The question here is which of 15 crystals that contain gallium has a mean nearest-neighbour distance of 1.81 Å, within 0.03 Å. We calculate the mean nearest-neighbour distance one candidate at a time with r2SCAN in the unnamed code.

We don't have to calculate the mean atomic mass. It is already known for all candidates:

```
candidate       structure  mean atomic mass (u)
AlGa2In3As2P4          Cm                  65.4
Al3GaIn2P6           P3m1                  47.2
Al2GaAs2P              Cm                  50.8
LiGa2Pd           Heusler                  63.2
AlGa                   Pm                  48.4
Ga2Si3Ge             F222                  49.4
Ga3Rh          Cu3Au type                  78.0
YScGa2O6               R3                  36.9
La2GaInNi8          P-6m2                  77.7
Ga4AsN3              P3m1                  49.5
GaIn2AsP2              Cm                  72.7
Sr2CaGa3Ge3H3          R3                  53.8
GaIn3P4                Cm                  67.3
AlGa4BN6             P3m1                  33.4
V2GaC                R-3m                  45.9
```

Among crystals that contain gallium, earlier results show that a higher mean atomic mass mostly comes with a larger mean nearest-neighbour distance. This guides which candidate we try next.

Our first choice is YScGa2O6, and we get 2.01 Å. The result exceeds the target, so a lower mean atomic mass is needed. AlGa4BN6 has 33.4 u and gives 1.83 Å. That settles it: this is the crystal we were looking for, found after two runs.